We want to find the pressure at which Ga2TeSe (P-6m2) has a lattice parameter a of 3.852 Å, to within 0.009 Å, using PBE+D3(BJ) calculations in GPAW. Calculations are available only at the following settings: 0, 2, 4 and 8 GPa.

Starting at 0 GPa, the result is 3.935 Å. With the result too high, we can rely on a simple physical fact: pressure usually shortens the lattice parameters. The setting that this suggests next is 4 GPa, and it gives 3.835 Å. Since the results at 0 GPa and 4 GPa bracket the target, the next run is at 2 GPa, in between, and it yields 3.881 Å. The search ends without a match. The target of 3.852 Å lies between the results for 2 GPa and 4 GPa, two neighbouring settings, yet neither is close enough. Of the two, 4 GPa comes nearest, with 3.835 Å. Interpolating linearly between them places the target at roughly 3.3 GPa.